**Tuning the volume per atom of Sc5InN6 (Cmmm) by biaxial strain in the (001) plane**

Calculations with MACE-MPA-0, run in MACE 0.3.16, were set up to find the biaxial strain in the (001) plane at which the volume per atom of Sc5InN6 (Cmmm) reached 11.459 Å³, give or take 0.030 Å³. Only a fixed set of settings was available for the simulations: -3, -2, -1 and 0 %.

The initial run was made at 0 % and gave 11.700 Å³. With the current value too high, the search drew on a basic fact: stretching a crystal usually gives it more volume. Following it, the next run was made at -2 % and gave 11.371 Å³.

A linear estimate from the last two runs put the target near -1.5 %, so the run was made at -1 %, the closest setting available. It gave 11.533 Å³. In the end the target of 11.459 Å³ was bracketed but not met. The results for the neighbouring settings -2 % and -1 % both fell outside the tolerance, with -1 % nearer at 11.533 Å³. Joining them with a straight line gave an estimate of about -1.5 % for the point where the target would be reached.